The aim is to find, among 9 crystals that contain silicon, one with a minimum direct gap of 2.226 eV ± 0.200 eV. Candidates are calculated one by one with PBEsol in Quantum ESPRESSO 7.5. Relaxation of the structures was done earlier with PBE, not with the method used here.

Known values of the mean atomic mass for all candidates:

| candidate | mean atomic mass (u) |
|---|---|
| BeSiN2 (Pna2_1) | 16.28 |
| SiGe3O8 (P2) | 31.16 |
| Si2Sn (I-4m2) | 58.29 |
| Bi2SiO5 (Cmc2_1) | 65.75 |
| ZrSiO4 (I-4m2) | 30.55 |
| SiO2 (I-42d) | 20.03 |
| Si4Sn (Cm) | 46.21 |
| TiSiO4 (F-43m) | 23.32 |
| SiO2 (P3_221) | 20.03 |

Among crystals that contain silicon, earlier results link a higher mean atomic mass to a smaller minimum direct gap in most cases. We use this to choose.

1. The first candidate is SiO2 (I-42d). Its minimum direct gap comes out at 5.719 eV.
2. To bring the value down, a crystal with a higher mean atomic mass is chosen. This is Si4Sn (46.21 u), which gives 0.432 eV.
3. To bring the value up, a crystal with a lower mean atomic mass is chosen. This is ZrSiO4 (30.55 u), which gives 3.436 eV.
4. The linear estimate for the mean atomic mass is about 36.86 u. SiGe3O8 comes closest among the remaining candidates, at 31.16 u. Result: 2.130 eV.

This is the crystal sought. The search ends after four runs.